Choosing the strain along [0001] under uniaxial stress that gives MoN (NiAs type) a target transverse strain

This search seeks the strain along [0001] under uniaxial stress for which the transverse strain of MoN (NiAs type) equals −0.65 % within 0.07 %. All runs are LDA calculations in SIESTA. Only the settings -2.4, -1.2, +1.2 and +2.4 % are available for calculation.

A first calculation at −2.4 % gives 0.72 %. The search has so far given a value that is too high. We used the fact that a crystal that is stretched in one direction usually shrinks across it to choose the next setting. That setting is −1.2 %. The result is 0.35 %. A linear estimate from the last two runs places the target near +2.0 %. The run at +2.4 %, the nearest available setting, gives −0.67 %. The deviation from −0.65 % is within the tolerance. In total, the search took three runs.